### Searching crystals that contain scandium for a wanted shear modulus

We looked for a crystal among 14 crystals that contain scandium whose shear modulus is 126.17 GPa, with a tolerance of 5.00 GPa. Each candidate was calculated in turn with PET-OMAD-S in UPET. We start from the formation energies of the candidates, which were calculated before:

| candidate | structure | formation energy (eV/atom) |
|---|---|---|
| ScGa3 | Cu3Au type | -0.551 |
| Sc3GaSi | Pm-3m | -0.194 |
| ScNbTe2 | P-3m1 | -0.669 |
| Sc6InB2Sb | P4/mmm | -0.579 |
| Sc2ZrB6 | R-3m | -0.972 |
| Sc4SbP3 | Pm-3m | -1.309 |
| YSc2In2N5 | Cmcm | -1.084 |
| YScGaAu | P-43m | -0.718 |
| LuScPt2Bi2 | R3m | -0.952 |
| Y6ScGaN8 | R-3m | -1.648 |
| YSc2AlN4 | P2/m | -1.687 |
| ScTaC2 | Fd-3m | -0.762 |
| LaSc2N3 | P-3m1 | -1.650 |
| Y2Sc2InN5 | C2/m | -1.515 |

Earlier results for crystals that contain scandium show that those with a higher formation energy mostly have a lower shear modulus. We used this to guide which candidate to try.

The first candidate is YSc2In2N5, and its shear modulus comes out as 110.63 GPa.

That falls short of the target. Moving to a lower formation energy, we tried Sc4SbP3 at -1.309 eV/atom, which gives 51.24 GPa.

Against our rule of thumb, Sc4SbP3 ends up further from the target. This shows that the formation energy is not the only thing that counts, so we continued the search. With the result below the target, I move to YSc2AlN4, whose formation energy of -1.687 eV/atom is lower. The calculation gives 127.64 GPa.

This crystal fits the target of 126.17 GPa, and the search ends after three runs.